This section describes a search: at which share of Sb replaced by P does the entropy at 298 K of ScSb (rock salt) come to 25.27 J/(K·mol of atoms), within 0.80 J/(K·mol of atoms)? The calculations were done with PET-OMAD-S, using UPET. Only the settings 0, 25, 50, 75 and 100 % can be computed, and the search is restricted to these values.

At 50 %, the first calculation gives 31.00 J/(K·mol of atoms).

This is too high, and one run does not tell us which way to go, so a second run is made at 100 %. It gives 23.42 J/(K·mol of atoms).

The runs at 50 % and 100 % fall on either side of the target. We therefore run at 75 %, between them, and get 27.63 J/(K·mol of atoms).

No setting reaches the target of 25.27 J/(K·mol of atoms) within the tolerance. The neighbouring settings 75 % and 100 % give results on either side of it, but neither is close enough. The closest is 100 %, with 23.42 J/(K·mol of atoms). A straight line between the two results reaches the target at about 89 %.